We look for the biaxial strain in the (001) plane that gives Zr2NiPtSi4 (Pm) a strain normal to the plane of 1.05 %, within 0.20 %, using PBE calculations in CP2K. The available runs cover -2, -1, +1 and +2 % and nothing in between.

The search opens at +2 %, where the result is −2.03 %. It is known that a crystal that is stretched in a plane usually gets thinner across it. With the current value too low, the search moves to +1 % and obtains −1.03 %. A linear estimate from the last two results points to about −1.1 %. We run the nearest available setting, −1 %, and get 1.11 %. The value meets the target of 1.05 % within the tolerance. The search is complete after three runs.

All of the runs discussed above are gathered here in the order they were performed.

| strain (%) | normal strain (%) |
|---|---|
| 2 | −2.03 |
| 1 | −1.03 |
| −1 | 1.11 |